Search over pressure for a target minimum direct gap of BPO4 (I-4)

The minimum direct gap of BPO4 (I-4) was to be brought to 7.71 eV, within 0.03 eV, by choice of the pressure. The runs used PBEsol in VASP. No runs were possible between or beyond the listed settings, which were 0, 1.5, 3 and 4.5 GPa.

The run at 0 GPa came first and gave 7.49 eV. After the first run at an extreme setting gave a value that was too low, the search was limited to settings on one side. The result for 1.5 GPa was 7.65 eV.

The step had helped but fell short, and a run further on at 3 GPa gave 7.80 eV. The search ended without a match. The settings 1.5 GPa and 3 GPa are neighbours, and their results bracketed 7.71 eV, yet both fell outside the tolerance. The nearest was 1.5 GPa, at 7.65 eV. Linear interpolation between them placed the target at about 2.1 GPa.

The runs were made in the following order.

```
pressure (GPa)  minimum direct gap (eV)
0                                  7.49
1.5                                7.65
3                                  7.80
```